Out of 9 crystals that contain aluminium, which one has a minimum direct gap of 1.643 eV, within 0.100 eV? We calculate minimum direct gap one candidate at a time with PBEsol in GPAW.

Earlier calculations give us the volume per atom for each candidate, listed here:

| candidate | structure | volume per atom (Å³) |
|---|---|---|
| LuAlO3 | P6_3/mmc | 11.334 |
| AlInAs2 | P3m1 | 25.383 |
| LaTiAlSnO6 | F-43m | 11.322 |
| YScAl2O6 | R3 | 10.573 |
| AlCuCl4 | Cmmm | 20.536 |
| LaAl2BiO6 | Imm2 | 10.876 |
| AlAgSeS | I2_12_12_1 | 22.309 |
| AlIn3O6 | R3 | 11.552 |
| Al4As3P | Amm2 | 22.325 |

Earlier results for crystals that contain aluminium show that those with a larger volume per atom mostly have a smaller minimum direct gap. We can use that to guide the choice.

First up is AlInAs2: 0.548 eV. This is too low. A crystal with a smaller volume per atom is next. This is AlCuCl4, with a volume per atom of 20.536 Å³. It gives 1.283 eV. Since the result is below the target, we pick AlIn3O6 with its smaller volume per atom of 11.552 Å³. That gives 1.841 eV. If you put the results so far next to the rule that guided the search, the window for volume per atom is 11.552 Å³ to 20.536 Å³. That's where the crystal we're after should be. The trouble is that none of the remaining candidates lands there. Our nearest result is for AlIn3O6: 1.841 eV.